We look for a crystal with a mean nearest-neighbour distance of 3.01 Å, allowing 0.05 Å. There are 14 candidates, all crystals of two elements. The calculations use r2SCAN in the unnamed code, one candidate at a time. For every candidate, the mean atomic mass is already available:

| candidate | structure | mean atomic mass (u) |
|---|---|---|
| TiO2 | P6_422 | 27 |
| GaCu2 | I4/mmm | 66 |
| CoGe | Pnma | 66 |
| TiRe2 | P6_3/mmc | 140 |
| BaSn2 | Pnma | 125 |
| TiGe2 | Immm | 64 |
| VO2 | P4_2/mnm | 28 |
| Au3Bi | Fm-3m | 200 |
| CuS | P4_2/mmc | 48 |
| Ti3Al | P6_3/mmc | 43 |
| MgCu2 | P6/mmm | 50 |
| LaY | P3m1 | 114 |
| Hf5Te4 | I4/m | 156 |
| MgBe3 | P-6m2 | 13 |

The rule for crystals of two elements is simple. A higher mean atomic mass mostly comes with a larger mean nearest-neighbour distance. So mean atomic mass guides the search.

The first candidate is CoGe. Its mean nearest-neighbour distance comes out as 2.32 Å.

This is too low, so we need a higher mean atomic mass. TiRe2 has 140 u. Its result is 2.67 Å.

That is too low. So a crystal with a higher mean atomic mass is next: Au3Bi, with 200 u. It gives 2.99 Å.

This crystal matches the target. The search ends.